The aim was to find the strain along [0001] under uniaxial stress at which the mean nearest-neighbour distance of Co3IrSi4 (R3) reached 2.331 Å, within 0.001 Å. Each run was an r2SCAN calculation in the unnamed plane-wave code. Runs were possible only at -1, 0, +1 and +2 %.

The starting point was 0 %, where the value came out as 2.323 Å.

The value so far was too low. Since stretching a crystal usually moves its atoms apart, the next run used +2 %, which gave 2.331 Å.

The result matched the target of 2.331 Å within the tolerance, and no further runs were made.